Among 9 crystals with the zinc-blende structure, one with a density of 5.3 g/cm³ within 0.1 g/cm³ is sought. PBEsol+D3 calculations in GPAW treat one candidate at a time.

For every candidate the mean atomic mass is available beforehand:

```json
[
  {"candidate": "GaN", "mean atomic mass (u)": 41.9},
  {"candidate": "ZnS", "mean atomic mass (u)": 48.7},
  {"candidate": "BP", "mean atomic mass (u)": 20.9},
  {"candidate": "BN", "mean atomic mass (u)": 12.4},
  {"candidate": "MgS", "mean atomic mass (u)": 28.2},
  {"candidate": "HfN", "mean atomic mass (u)": 96.2},
  {"candidate": "CuI", "mean atomic mass (u)": 95.2},
  {"candidate": "ZnSe", "mean atomic mass (u)": 72.2},
  {"candidate": "CrN", "mean atomic mass (u)": 33.0}
]
```

In earlier results for crystals with the zinc-blende structure, those whose mean atomic mass is higher mostly have a higher density. The selection follows this rule, restricted to crystals with the zinc-blende structure.

GaN comes first and gives 6.0 g/cm³.

Too high: the search moves to a lower mean atomic mass, choosing MgS (28.2 u). The result is 2.1 g/cm³.

A straight line through the last two results puts the target at a mean atomic mass of about 39.4 u. CrN comes nearest among those left (33.0 u) and gives 5.4 g/cm³.

This matches the target of 5.3 g/cm³ within the tolerance, so the crystal is the one looked for.